Target: a density of 8.292 g/cm³ within 0.020 g/cm³ for ZrHfO4 (P-4m2). Variable: biaxial strain in the (001) plane. Calculations: PBE, CP2K 2026.2. Given: calculations can be carried out at -3, -2, -1 and 0 % and at no intermediate or further setting.

Run 1 (-2 %): 8.363 g/cm³. Result so far: too high. Known relation: stretching a crystal usually lowers its density. Next setting accordingly: -1 %. Value: 8.239 g/cm³. Between -2 % and -1 % there is no further setting, and the target of 8.292 g/cm³ lies between their results. Neither result is within the tolerance. The best available is -1 %, which gives 8.239 g/cm³. Interpolating linearly gives an estimate of about -1.4 % for the target.